Target longitudinal speed of sound among crystals of three elements

Target: longitudinal speed of sound of 6.59 km/s (tolerance 0.20 km/s). Candidates: 12 crystals of three elements. Method: r2SCAN, GPAW, one candidate per run.

The volume per atom of each candidate is known from earlier calculations:

| candidate | structure | volume per atom (Å³) |
|---|---|---|
| NaLi2P | Heusler | 15.2 |
| Cd2TeSe | R3m | 31.8 |
| NbFeSb | half-Heusler | 17.4 |
| Si2Ge5C | P-42m | 19.2 |
| RbTlH2 | P4/mmm | 20.6 |
| Li3SbS4 | P-43m | 29.0 |
| Ca3AsI3 | Pm-3m | 34.6 |
| Mg4SiGe | P4/mmm | 21.4 |
| LiMgSn | half-Heusler | 21.8 |
| Pt2SeS | P4/mmm | 17.0 |
| Cs2PtCl6 | Fm-3m | 30.3 |
| ZnCd3S4 | P-43m | 23.7 |

Earlier results for crystals of three elements show that those with a larger volume per atom mostly have a lower longitudinal speed of sound. This guides the choice of candidates.

1. The search starts with NbFeSb, which gives 5.86 km/s.
2. Since the value is below the target, NaLi2P is chosen for its smaller volume per atom (15.2 Å³). Result: 6.62 km/s.

Search complete: this crystal meets 6.59 km/s.